### The lattice parameter b of ScInSeO2 (P2/m) as a function of pressure

At what pressure is the lattice parameter b of ScInSeO2 (P2/m) equal to 3.2814 Å, within 0.0060 Å? We settle this with PBEsol calculations in GPAW. Only the settings 0, 5, 10, 15 and 20 GPa can actually be computed here.

A first run at 20 GPa comes out at 3.2564 Å. The current value is too low. From physics, pressure usually shortens the lattice parameters, so the search moves on to 15 GPa. The result is 3.2817 Å. This is within the tolerance, and no further runs are needed. For exactly 3.2814 Å, interpolation between the runs gives about 15.06 GPa.